Using FLEUR MaX-R8.1 with PW91, the search determines the pressure at which the minimum direct gap of MgF2 (rutile) equals 7.250 eV, within a tolerance of 0.030 eV. The geometries entering the workflow had already been relaxed using r2SCAN, not the method of the property calculations. Runs are possible only at the following settings: 0, 2.5, 5, 7.5 and 10 GPa.

The initial run is made at 10 GPa and returns 7.794 eV. With the starting setting at the edge of what is available and its result above the target, the search can only proceed in one direction. It moves to 5 GPa, where the calculation returns 7.541 eV. The linear estimate from the last two runs is about -0.8 GPa. Taking the nearest available setting, 0 GPa, the calculation gives 7.253 eV. Since the result falls inside the tolerance, the search is complete after three runs.